# The density of states near the Fermi level of FeRuBi2O6 (R3) as a function of biaxial strain in the (0001) plane, and where it hits the target

This search concerns FeRuBi2O6 (R3): which biaxial strain in the (0001) plane gives a density of states near the Fermi level of 0.606 states/eV per atom, within 0.005 states/eV per atom? Each run is a PBE calculation in SIESTA. We can only run the calculations at -4.5, -3, -1.5 and 0 %.

We start at -1.5 % and get 0.642 states/eV per atom.
Too high so far. To learn which way to move, we add a run at -4.5 %, which gives 0.560 states/eV per atom.
From the last two runs, a linear estimate points to -2.8 %. Rounding to the nearest available setting, we run at -3 % and obtain 0.605 states/eV per atom.
That result is close enough to the target of 0.606 states/eV per atom, and we stop after three runs.